The aim is a volume per atom of 8.984 Å³ for BN (P6_3/mmc), within 0.009 Å³, and the setting to vary is the strain along [1-100] under uniaxial stress. Each run is an rVV10 calculation in the unnamed plane-wave code. The runs I have available cover -2.4, -1.6, -0.8 and 0 % and nothing in between.

At -1.6 % I obtain 9.047 Å³. The value so far is too high. Since stretching a crystal usually gives it more volume, I move to -2.4 %, which gives 8.984 Å³. That meets the target 8.984 Å³ within the tolerance, and I stop.